### Tuning the bulk modulus of Pb (fcc) by share of Pb replaced by Al

The aim was to find the share of Pb replaced by Al that brings the bulk modulus of Pb (fcc) to 58.06 GPa, within 2.00 GPa. I calculated it with PBEsol in VASP. I can only run the calculation at the following settings: 0, 25, 50, 75 and 100 %.

My first run was at 50 %, and the result is 52.69 GPa. That is too low, and one run does not show which way to go, so I made a second run at 0 %. It gives 46.74 GPa. The linear estimate from the last two runs is about 95 %. I used 100 %, the nearest setting available, and it gives 81.62 GPa. Since the target falls between the results at 50 % and 100 %, the next run was at 75 %, between the two. The result is 56.85 GPa. That result lies close enough to the target of 58.06 GPa, and the search stops after four runs. Between the runs, an interpolation puts exactly 58.06 GPa at about 76.2 %.